We vary the biaxial strain in the (11-20) plane for Mg3Zn5SeS7 (P3m1). The goal is a strain normal to the plane of 2.0 %, within 0.2 %. The calculations use PET-OMat-S in UPET. The calculations can be done only at -2, -1, +1 and +2 %.

The first setting tried is -1 %. It yields 0.9 %.
The last result was too low. The next step follows from the fact that a crystal that is stretched in a plane usually gets thinner across it. We therefore try -2 %. The run gives 1.9 %.
The result agrees with 2.0 % within the tolerance. The search ends after two runs.